The question here is which share of Si replaced by Ga gives PtIrSi2 (P2_1/m) a lattice parameter b of 3.5555 Å, within 0.0030 Å. We calculate the lattice parameter b with PET-OMat-S, using UPET. The calculations are possible at 0, 6.25, 12.5 and 25 % and at no other setting.

At 6.25 %, our first run yields 3.5839 Å.

This is too high, and one run does not show which way to move, so we make a second run at 12.5 %. It gives 3.5551 Å.

This meets the target of 3.5555 Å within the tolerance, and the search finishes after two runs.

If we interpolate between the runs, we find that exactly 3.5555 Å lies at about 12.41 %.